This search asks which of 13 crystals of space group P-6m2 has a maximum zone-centre phonon frequency without LO shift of 210.2 cm⁻¹ to within 10.0 cm⁻¹. Candidates are calculated one by one with PET-OMat-S, using UPET 0.3.1. The known mean atomic mass of each candidate is given in the following table.

| candidate | mean atomic mass (u) |
|---|---|
| Y2Sc2Si3 | 50 |
| BaSc2Zr | 80 |
| Cd2BiBr | 128 |
| Ti2AlAs3 | 58 |
| KBa2PCl2 | 69 |
| AgAu2Sb | 156 |
| PdIr4Si | 151 |
| Cu2BiBr | 104 |
| Cr3Fe3Pb2 | 92 |
| ZrTiWC | 84 |
| ZrCo6SiGe5 | 64 |
| Al6CoCu | 36 |
| RhIr3 | 170 |

In earlier results for crystals of space group P-6m2, a higher mean atomic mass usually came with a lower maximum zone-centre phonon frequency without LO shift. The search makes use of this.

First we calculate Al6CoCu and obtain 370.2 cm⁻¹.

Since the value is too high, we move to ZrTiWC, which has a higher mean atomic mass (84 u). The result is 613.0 cm⁻¹.

With ZrTiWC, we moved away from the target, which the rule of thumb did not predict. The mean atomic mass alone does not decide the outcome. The search continues. Since the value is too high, we move to RhIr3, which has a higher mean atomic mass (170 u). The result is 214.3 cm⁻¹.

This crystal is the one we were looking for.